Question: which of 12 crystals that contain tantalum has a maximum zone-centre phonon frequency without LO shift of 185.23 cm⁻¹, within 20.00 cm⁻¹? The maximum zone-centre phonon frequency without LO shift is calculated with PBE in CP2K, one candidate at a time. The candidates and their mean nearest-neighbour distance, taken from earlier calculations:

| candidate | mean nearest-neighbour distance (Å) |
|---|---|
| YTaC2 (R-3m) | 2.310 |
| Ta2W (P-3m1) | 2.805 |
| TaNbC2 (Imm2) | 2.273 |
| Ta2Se5 (Cmmm) | 2.516 |
| ZrTaGe2 (Pmmm) | 2.717 |
| TaNbC2 (P-3m1) | 2.271 |
| Ta3AlC4 (Cmmm) | 2.195 |
| TaWC2 (P4/mmm) | 2.202 |
| TaSiGe2 (R3m) | 2.458 |
| TaC (WC type) | 2.269 |
| TaNbC2 (P4/mmm) | 2.239 |
| TaVC2 (P4/mmm) | 2.167 |

The selection uses a trend seen in earlier results for crystals that contain tantalum: a larger mean nearest-neighbour distance mostly comes with a lower maximum zone-centre phonon frequency without LO shift.

Ta3AlC4 is taken first. Result: 748.64 cm⁻¹. The value is above the target. The next candidate, ZrTaGe2, has a larger mean nearest-neighbour distance (2.717 Å) and gives 280.49 cm⁻¹. This is too high, so a crystal with a larger mean nearest-neighbour distance is next: Ta2W, with a mean nearest-neighbour distance of 2.805 Å. It gives 163.43 cm⁻¹. The closest result was that of Ta2W, 163.43 cm⁻¹. By the computed values and the search rule, the wanted mean nearest-neighbour distance lies between 2.717 Å and 2.805 Å. The list of untried candidates contains none in this range, and the search ends here without a match.